# Search over biaxial strain in the (0001) plane for a chosen mean nearest-neighbour distance of W3MoSe8 (P-6m2)

The mean nearest-neighbour distance of W3MoSe8 (P-6m2) was to be brought to 2.5259 Å, within 0.0010 Å, by choosing the biaxial strain in the (0001) plane. Each run used PBE+D3(BJ) in VASP 6.6.1. Runs were possible only at -3, -2, -1 and 0 %.

The first run, at -2 %, gave 2.5227 Å. The last value came out too low. As stretching a crystal usually moves its atoms apart, the appropriate side was clear, and 0 % produced 2.5339 Å.

A straight line through the two latest runs gave about -1.4 % for the target, so the next run was at -1 %, the closest available. It gave 2.5281 Å. The search ended without a match. Neighbouring settings -2 % and -1 % bracketed 2.5259 Å, yet both missed the tolerance. -1 % came nearest with 2.5281 Å, and a straight line between the two results crossed the target near -1.4 %.

The runs were carried out in the following order.

```
strain (%)  mean nearest-neighbour distance (Å)
-2                                       2.5227
0                                        2.5339
-1                                       2.5281
```